We determine the biaxial strain in the (0001) plane at which the minimum direct gap of AlGa2As3 (P3m1) reaches 0.54 eV to within 0.02 eV, using PBEsol+D3(BJ) calculations performed with GPAW. The crystal structures entering these calculations had been optimized with PBEsol. The available runs are restricted to settings of -1.2, 0, +1.2 and +2.4 %.

An initial calculation at 0 % yields 0.66 eV. The result exceeds the target. As the direction of the dependence is not yet known, a further run at +2.4 % is performed, yielding 0.36 eV. From a linear estimate through the last two points, the target is expected near +1.0 %. We therefore run at +1.2 %, the closest available setting, and obtain 0.53 eV. The value thus meets the target of 0.54 eV within the stated tolerance, and the search ends here after three runs.

The following table summarises all runs in the order in which they were performed.

```
strain (%)  minimum direct gap (eV)
0                              0.66
2.4                            0.36
1.2                            0.53
```